Using PBE in VASP, we look for the biaxial strain in the (010) plane at which the mean nearest-neighbour distance of Si3GeSn4 (Pmm2) equals 2.5635 Å to within 0.0030 Å. Keep in mind that calculations are available only at -2.4, -1.2, 0, +1.2 and +2.4 %, so the answer has to be one of these settings.

The first run, at 0 %, gives 2.5954 Å. So far the result is too high. Recall that stretching a crystal usually moves its atoms apart. Following that, we try −1.2 % next and obtain 2.5800 Å. From the last two runs, a linear estimate gives roughly −2.5 %. The closest available choice is −2.4 %, where we find 2.5654 Å. That is within the tolerance, which ends the search after three runs.